The task is to find the strain along [0001] under uniaxial stress at which the band gap of KZnAs (P6_3/mmc) reaches 0.318 eV, within 0.008 eV. This is answered by calculations with PBEsol in GPAW 26.7.0. A run may be performed at each of the settings 0, +1.2, +2.4 and +3.6 %, but at no other setting.

The initial calculation at 0 % yields 0.415 eV. The first run, at the extreme setting, gave a value that was too high, which leaves only one direction open. The run at +1.2 % comes next and yields 0.381 eV. Drawing a straight line through the last two points puts the target near +3.4 %. The next run is therefore made at +3.6 %, the nearest available setting, and gives 0.304 eV. As the target lies between the results at +1.2 % and +3.6 %, a setting between them, +2.4 %, is tried next. It gives 0.344 eV. The search ends without a setting that reaches 0.318 eV within the tolerance. Between the neighbouring settings +2.4 % and +3.6 % the target is crossed, but neither result is close enough. Of the two, +3.6 % comes closest with 0.304 eV. Interpolating linearly gives about +3.2 %.